**Search among crystals that contain chlorine for a target band gap**

Which of 12 crystals that contain chlorine has a band gap of 1.298 eV, within 0.200 eV? Candidates were calculated one at a time with SCAN in VASP. Relaxation of the structures had been done with rev-vdW-DF2, ahead of the calculations listed here.

Each candidate's mean atomic mass, known beforehand, is given in the table below.

```
candidate          mean atomic mass (u)
VClO (P2/c)                          34
CrFeBr3Cl3 (R3)                      57
CrWSb2Cl2 (P-6m2)                    92
FeClO (P2/c)                         36
ZrWSb2Cl2 (P-6m2)                    98
Mg2PCl (R3m)                         29
CrClO (P2/c)                         34
AlClO (Pmmn)                         26
SnPbSbCl (Amm2)                     121
HfCl4 (P2/c)                         64
Ag2ReCl6 (R-3)                       68
WMoSb2Cl2 (P-6m2)                    99
```

The candidates were ordered using earlier results for crystals that contain chlorine: in those, a higher mean atomic mass mostly meant a smaller band gap. ZrWSb2Cl2 came first and gave a band gap of 0.000 eV. The value was below the target. A lower mean atomic mass was needed, and Ag2ReCl6, at 68 u, gave 1.331 eV. The crystal sought had been found, after two runs.